Among 12 crystals that contain nickel, the one with a shear modulus of 115 GPa, within 3 GPa, was sought by calculating one candidate after another with LDA in the unnamed plane-wave code. For each candidate, the volume per atom is already known from previous calculations and is shown below.

```
candidate      structure  volume per atom (Å³)
Mn2FeNi           P4/mmm                 9.870
NiCuPdSb            Pmmm                13.743
CaHfNi2C2          P-4m2                13.610
CoNiPt4           P4/mmm                13.299
CaCoNiSi2          I-4m2                14.215
GaNiAs      half-Heusler                14.713
Co3Ni2Si10          C2/m                12.331
TiNi5              F-43m                10.951
MnInNiRh            Pmmm                13.724
NiCu2Hg           P4/mmm                12.650
NiRuSi2             P2_1                11.713
CoNiPt4           P4/nmm                13.295
```

Since earlier results for crystals that contain nickel mostly pair a larger volume per atom with a lower shear modulus, candidates were chosen with this in mind.

Starting with CaHfNi2C2, the calculation yields 63 GPa. Since the result lies below the target, the next candidate has a smaller volume per atom. It is NiRuSi2, at 11.713 Å³, and it gives 107 GPa. Drawing a straight line through the last two points gives a volume per atom of roughly 11.368 Å³ for the target, and the nearest remaining candidate, TiNi5 (10.951 Å³), yields 113 GPa. This is the crystal the search was looking for, so no further candidates were examined.